Among 10 tin-doped crystals that contain sulfur, we want one whose change in volume per atom comes to 1.34 %, within 0.05 %. Calculations run one candidate at a time with SevenNet-l3i5+D3(BJ) in SevenNet.

Below is the distance to the site's neighbours of each candidate, as found in earlier calculations.

```
candidate   crystal structure                      defect  mean distance to neighbours (Å)
Ga4Te2SeS                P3m1  Sn-doped, cell of 32 atoms                            2.760
GaIn3S4                  P3m1  Sn-doped, cell of 32 atoms                            2.632
InS                  P6_3/mmc  Sn-doped, cell of 32 atoms                            2.639
SbSI                     Pnma  Sn-doped, cell of 24 atoms                            2.717
TaInSe2S2                  Pm  Sn-doped, cell of 24 atoms                            2.643
GaIn3Se2S2               P3m1  Sn-doped, cell of 32 atoms                            2.651
Ga3InSe2S2               P3m1  Sn-doped, cell of 32 atoms                            2.614
Ga3InS4                  P3m1  Sn-doped, cell of 32 atoms                            2.533
Pd3P2S8                 P-3m1  Sn-doped, cell of 26 atoms                            2.404
Ga2TeS2                I4_1md  Sn-doped, cell of 30 atoms                            2.598
```

For tin-doped crystals that contain sulfur, earlier calculations suggest that the distance to the site's neighbours and the change in volume per atom tend to move in opposite directions: a larger distance to the site's neighbours mostly means a smaller change in volume per atom. That guides which candidate to try. The search begins with Sn-doped Pd3P2S8. Its change in volume per atom is 2.83 %. The value lies above the target, and Sn-doped Ga2TeS2, whose distance to the site's neighbours of 2.598 Å is larger, is tried next. The result is 1.34 %. This crystal meets the requirement, which finishes the search after two runs.